### Picking one of the crystals that contain titanium by its effective electron mass

The search runs over 15 crystals that contain titanium. The target effective electron mass is 2.946 mₑ, within 0.100 mₑ. One candidate at a time gets an r2SCAN calculation in VASP. The structures were relaxed beforehand. That was done with PBE.

From earlier calculations, we already know the minimum direct gap of each candidate. Here they are.

| candidate | minimum direct gap (eV) |
|---|---|
| TiO2 (C2/m) | 3.3 |
| Ti2Si3C5 (R3m) | 1.0 |
| Sr2TiPbO6 (P4/mmm) | 1.1 |
| BaTiO3 (cubic perovskite) | 2.2 |
| TiSi2SnO8 (P3) | 4.0 |
| Ba3Ti2SnO9 (Cmmm) | 2.6 |
| MgTiO3 (I4/mcm) | 2.6 |
| BaCaTi2O6 (P4/mmm) | 2.4 |
| Mg2HfTiO6 (Pmm2) | 3.5 |
| KScTi2O6 (Amm2) | 3.5 |
| Zr2TiGeO8 (P-4m2) | 1.7 |
| HfTiO4 (R-3m) | 2.1 |
| Ba2SrTi3O9 (P3m1) | 3.0 |
| Sr3Ti2O7 (I4/mmm) | 2.6 |
| Mg2HfTiO6 (P4/mmm) | 1.8 |

Here is a rule of thumb for crystals that contain titanium. When the minimum direct gap is larger, the effective electron mass is mostly larger, too. Earlier results support this, and we use it to choose.

We start with TiO2. The result is 2.117 mₑ.

We fell short. So we pick TiSi2SnO8, which has a larger minimum direct gap of 4.0 eV. The result is 2.977 mₑ.

This is close enough to 2.946 mₑ. So this crystal is the one we wanted.